At which pressure does TiNbMo4 (P2/m) have a lattice parameter b of 4.444 Å? A deviation of up to 0.002 Å is accepted. The search uses r2SCAN calculations run in VASP 6.6.1. Calculations can be performed at 0, 1.5, 3 and 6 GPa and at no other setting.

A first run at 0 GPa gives 4.454 Å. The last result was too high. It follows from physics that pressure usually shortens the lattice parameters. The search accordingly proceeds to 3 GPa. The run gives 4.435 Å. A linear estimate from the last two runs gives about 1.6 GPa. The closest setting available is 1.5 GPa. The run there gives 4.445 Å. At 1.5 GPa the value is 4.445 Å. This is close enough to 4.444 Å. In total, three runs were made.

The table below lists all runs described above, in the order in which they were made.

| pressure (GPa) | b (Å) |
|---|---|
| 0 | 4.454 |
| 3 | 4.435 |
| 1.5 | 4.445 |